In this example we wanted to know at which biaxial strain in the (010) plane the volume per atom of Ti4V3MoN4 (Pmm2) reached 11.978 Å³, within 0.060 Å³. We answered this with PET-MAD-S 1.6 calculations in UPET 0.3.1. We restricted ourselves to -3, -1.5, 0, +1.5 and +3 %, because no calculations could be carried out at any other setting.

As a starting point we chose 0 %. The result was 11.726 Å³.

At this point the value was too low. We knew that stretching a crystal usually gives it more volume, so we chose +3 % as the next setting, on the side that this pointed to. It gave 12.294 Å³.

A straight line through the last two runs reached the target at about +1.3 %. The nearest setting available was +1.5 %, which gave 12.010 Å³.

This met the target of 11.978 Å³ within the tolerance, so we stopped.